The task is to find the share of Te replaced by Se at which LiScTe2 (R3m) has a volume per atom of 25.992 Å³, to within 0.300 Å³. Calculations with PBEsol, performed in VASP 6.6.1, provide the answer. Calculations can be carried out only at the following settings: 0, 25, 50, 75 and 100 %.

The first run, at 0 %, gives 32.550 Å³. An initial value above the target, obtained at the limit of the range, left settings on only one side to try. Next was 25 %: 30.241 Å³.

The last two runs suggest, by a linear estimate, a setting of about 71 %. The closest one available is 75 %, and it yields 27.195 Å³. A linear estimate from the last two runs places the target near 95 %. We therefore run at 100 %, the closest setting available, and obtain 25.810 Å³. With this value the target of 25.992 Å³ is met within the tolerance, and the search is finished.

The following table records each of the preceding runs, arranged in the order in which they were made.

| share replaced (%) | volume per atom (Å³) |
|---|---|
| 0 | 32.550 |
| 25 | 30.241 |
| 75 | 27.195 |
| 100 | 25.810 |